# Finding the biaxial strain in the (0001) plane that gives Te (P3_121) the volume per atom we want

Our task is to find the biaxial strain in the (0001) plane at which Te (P3_121) has a volume per atom of 32.31 Å³, within 0.06 Å³. We shall do this by running SevenNet-l3i5+D3(BJ) calculations in SevenNet. Runs are possible at -0.75, 0, +0.75 and +1.5 %, and at no other settings in between or beyond these.

Our first calculation is at 0 %. The result is 32.15 Å³. At the moment the value is too low. It helps to recall that stretching a crystal usually gives it more volume. Following this, we choose +0.75 %, and the result is 32.46 Å³. No setting meets the tolerance. The target of 32.31 Å³ falls between the results for 0 % and +0.75 %, which are next to each other in the list of settings. Of these, +0.75 % comes closest, giving 32.46 Å³. Drawing a straight line between the two results suggests the target would be reached at roughly +0.39 %.